Target for this search: an elastic constant C33 of 323.6 GPa, within 10.0 GPa, among 11 crystals of three elements. Candidates are calculated in turn with PET-OMAD-S+D3(BJ) in UPET 0.3.1.

From earlier calculations, volume per atom is already known for each candidate:

```
candidate  structure  volume per atom (Å³)
AlIn3P4        P-4m2                23.397
KAuCl4        I4/mcm                26.508
Ga2AsP          P3m1                20.728
Si4GeC5          R3m                10.465
Ga4InP5        I-4m2                20.520
Zn3Te2Se        P3m1                25.196
MgZnSe2          R3m                23.426
W4TeS7          P3m1                17.258
ScGaN2          R-3m                10.051
AlInO3           R3m                10.768
Sc6AlN7         R-3m                10.456
```

For crystals of three elements, earlier results indicate that elastic constant C33 mostly falls where volume per atom is larger. The search uses this to pick candidates. A first calculation on Si4GeC5 yields 519.7 GPa. Too high. Next is W4TeS7, whose volume per atom of 17.258 Å³ is larger, with a result of 99.8 GPa. Since the result is too low, AlInO3 is chosen next for its smaller volume per atom of 10.768 Å³, and it gives 324.8 GPa. This crystal is the one that was looked for, and the search ends here.